The aim is to find, among 11 crystals of four elements, one with an elastic constant C44 of 19.29 GPa to within 3.00 GPa. Each candidate was calculated in turn with PET-OMAD-S in UPET 0.3.1. The table gives the volume per atom of each candidate, taken from earlier calculations.

```
candidate	structure	volume per atom (Å³)
CsKMgS2	P-4m2	29.64
KLiCu2Te2	P-3m1	22.51
Zn2Hg2TeS3	P3m1	24.03
SrHf2W2S6	P4/mmm	19.24
Ga3In2AuBi6	P3m1	33.67
Ga5AsP2N2	R3m	16.85
Si4GeCN8	R3m	8.51
Hf2Si2SeS	P4mm	16.93
TiTaCN	P3m1	10.54
GaIn4Sb3As2	R3m	30.81
Cs2AgAsBr6	Fm-3m	31.69
```

Among earlier results for crystals of four elements, those with a larger volume per atom mostly have a lower elastic constant C44, which guides the choice here.

1. For SrHf2W2S6, the first candidate, the elastic constant C44 is 43.47 GPa.
2. Above the target, hence a larger volume per atom: Zn2Hg2TeS3, with 24.03 Å³, gives 16.48 GPa.

This is the crystal sought, so the search ends here.